Candidates are calculated one after another until one has a volume per atom of 100.9 Å³, within 3.0 Å³. The pool holds 10 crystals of space group P1. The method is PBE in VASP.

For each candidate, the mean atomic mass is known in advance:

```
candidate,mean atomic mass (u)
Cs,132.91
NiSi5,33.19
CsH3,33.98
Pr4O,115.93
Be2S3,22.84
Bi,208.98
GaInBN3,39.56
Li4TmGe,44.89
GdO,86.62
SnBiO2,89.92
```

Among crystals of space group P1, a higher mean atomic mass mostly goes with a larger volume per atom. This rule comes from earlier results. It is used to pick the next candidate. For CsH3, the first candidate, the volume per atom is 19.9 Å³. A result that is too low calls for a higher mean atomic mass. The candidate Cs has 132.91 u. It yields 118.2 Å³. The linear estimate from the last two results is a mean atomic mass of roughly 115.50 u. Pr4O, with 115.93 u, is the closest of those left, and its result is 27.7 Å³. The search ends without a match. The results so far and the rule that guided the search place the wanted mean atomic mass between 115.93 u and 132.91 u. No untried candidate has a mean atomic mass in that range. The closest result was that of Cs, at 118.2 Å³.